### Screening crystals that contain tellurium by maximum atomic spin moment

Target: maximum atomic spin moment of 3.1 μB ± 0.1 μB among 11 crystals that contain tellurium. Candidates are calculated one by one with PBEsol in the unnamed plane-wave code.

From earlier calculations, the mean nearest-neighbour distance of each candidate is known:

```
candidate          mean nearest-neighbour distance (Å)
MnTe (Cmcm)                                      2.753
Sr2FeTeO6 (I4/m)                                 2.128
Cu2Ag2TeO6 (C2/m)                                1.986
ZnCoTe2 (P-4m2)                                  2.519
Sr2CoTeO6 (I4/m)                                 2.084
Sr2CuTeO6 (I4/m)                                 2.077
MnPtTeSe (Pmma)                                  2.609
Fe3TeO6 (R3)                                     1.982
MnPtTe2 (Pmma)                                   2.735
CrCuTe2 (P4/mmm)                                 2.748
GaFe2AgTe4 (Aem2)                                2.573
```

Earlier results for crystals that contain tellurium show that those with a larger mean nearest-neighbour distance mostly have a larger maximum atomic spin moment. This guides the choice of the next candidate. The first candidate is CrCuTe2. Its maximum atomic spin moment comes out as 3.4 μB. Too high, so a crystal with a smaller mean nearest-neighbour distance is next: MnPtTeSe (mean nearest-neighbour distance 2.609 Å). It gives 3.2 μB. This crystal matches the target within the tolerance, which ends the search after two runs.